Using LDA in the unnamed code, we search for the pressure at which the volume per atom of Si5Ge2C3 (Imm2) comes to 13.61 Å³, allowing a deviation of 0.03 Å³. We can run the calculation only at 0, 1.5, 3 and 6 GPa.

At 3 GPa, the starting point, the calculation yields 13.87 Å³.

The value so far is too high. Since pressure lowers the volume per atom, the next run moves to 6 GPa, which gives 13.59 Å³.

The value falls within the tolerance, which concludes the search.

Interpolation places the setting for exactly 13.61 Å³ at about 5.79 GPa.